For VPt (Pmma), we search for the strain along [010] under uniaxial stress that brings the mean nearest-neighbour distance to 2.656 Å, accepting any result within 0.001 Å. All runs use PBEsol in CP2K. Runs are available at -1.6, -0.8, 0, +0.8 and +1.6 % and at no other settings.

Starting at 0 %, we get a result of 2.653 Å.

The value obtained so far is too low. Since stretching a crystal usually moves its atoms apart, the next run uses +1.6 %, which gives 2.656 Å. That is within the tolerance, and the search stops here, after two runs in total.